The aim was to find, among 17 crystals that contain iron, one whose maximum zone-centre phonon frequency without LO shift is 686 cm⁻¹ to within 20 cm⁻¹. I used PET-OMat-S in UPET and calculated one candidate at a time.

For each candidate, the mean nearest-neighbour distance is already known from earlier calculations. I collect these values in the following table.

| candidate | mean nearest-neighbour distance (Å) |
|---|---|
| FeCo3Ni3Pd (P4mm) | 2.5018 |
| ScFe5Sn2C2 (I4/mmm) | 2.1280 |
| Fe2NiPt5 (I4/mmm) | 2.7181 |
| AlFeO3 (R32) | 1.9339 |
| TiFe3 (P4/mmm) | 2.5105 |
| FeRuTe2Se2 (P2/m) | 2.4672 |
| MnFe3Ni2Pd2 (P4mm) | 2.5717 |
| Fe3Co7 (P3m1) | 2.4677 |
| TaAlFe2 (Heusler) | 2.5558 |
| Fe2WMoO8 (P2) | 1.9069 |
| Mn2FeNi5 (Pmmm) | 2.5029 |
| Fe2CoPt5 (P4/mmm) | 2.7015 |
| MnFe2Ni9 (P-3m1) | 2.4917 |
| Fe4Pt (I4/mmm) | 2.5058 |
| FeRe3Si4 (R3) | 2.3782 |
| LuFe2B2C (I4/mmm) | 1.8572 |
| LaFeRu2O6 (R3) | 2.0653 |

I relied on a trend seen in earlier results for crystals that contain iron: where the mean nearest-neighbour distance is larger, the maximum zone-centre phonon frequency without LO shift mostly falls. A first run for Fe3Co7 gives 267 cm⁻¹. That is too low, so I turned next to a crystal with a smaller mean nearest-neighbour distance: LaFeRu2O6, whose mean nearest-neighbour distance is 2.0653 Å. It gives 564 cm⁻¹. A straight line through the last two results puts the target at a mean nearest-neighbour distance of about 1.9000 Å. Of the remaining candidates, Fe2WMoO8 comes closest (1.9069 Å), and it gives 838 cm⁻¹. A straight line through the last two results puts the target at a mean nearest-neighbour distance of about 1.9948 Å. Of the remaining candidates, AlFeO3 comes nearest, at 1.9339 Å. It gives 666 cm⁻¹. This crystal is the one I was looking for.